# Selection of a crystal from point defects in crystals that contain bismuth for a set change in volume per atom

To identify which of 15 point defects in crystals that contain bismuth had a change in volume per atom of 1.8 % within 0.2 %, the candidates were calculated individually with PBE+D3(BJ) in Quantum ESPRESSO.

The following table records the distance to the site's neighbours of the candidates, taken from calculations made earlier.

| candidate | crystal structure | defect | mean distance to neighbours (Å) |
|---|---|---|---|
| BiTe | P-3m1 | Br-doped, cell of 36 atoms | 3.13 |
| BiSbTe2Se | R3m | Ge-doped, cell of 35 atoms | 2.99 |
| Bi2TeSe2 | R-3m | 7.14% As | 2.85 |
| BiSBr | Pnma | 25% Pb | 2.89 |
| Bi2Se3 | R-3m | 16.7% Cl | 3.16 |
| BiSe | P-3m1 | 4.17% Sb | 2.92 |
| Bi3Se4 | R-3m | 25% P | 2.91 |
| BiSb3Te3Se3 | R3m | As-doped, cell of 30 atoms | 2.79 |
| BiSb3Se6 | R3m | 4.17% Br | 2.98 |
| BiSbTe3 | Cm | 16.7% As | 2.80 |
| BiI | C2/m | Br-doped, cell of 24 atoms | 2.94 |
| BiSb5Te6 | P3m1 | 20% Ge | 2.74 |
| In2BiF | P4/nmm | 25% Se | 2.91 |
| Bi4SeS | P-3m1 | Te-doped, cell of 36 atoms | 3.11 |
| Bi3Te2Se | P3m1 | 25% S | 2.82 |

Among point defects in crystals that contain bismuth, a larger distance to the site's neighbours had been found mostly to go with a larger change in volume per atom in earlier results. The search made use of this trend.

Bi3Te2Se with 25% S was calculated first, and its change in volume per atom was found to be -0.6 %.

As the value fell short of the target, the next candidate was BiSb3Se6 with 4.17% Br, whose distance to the site's neighbours was larger at 2.98 Å. The result was 1.3 %.

By a linear estimate from the two latest results, the target corresponds to a distance to the site's neighbours of about 3.02 Å. The closest remaining candidate, Ge-doped BiSbTe2Se at 2.99 Å, yielded -0.8 %.

Contrary to the rule of thumb, the calculation for Ge-doped BiSbTe2Se led away from the target. The distance to the site's neighbours was therefore not a complete guide. To raise the result, a candidate with a larger distance to the site's neighbours was selected, namely Bi2Se3 with 16.7% Cl (3.16 Å). It gave 1.9 %.

With this result the search was complete, as the crystal met the target.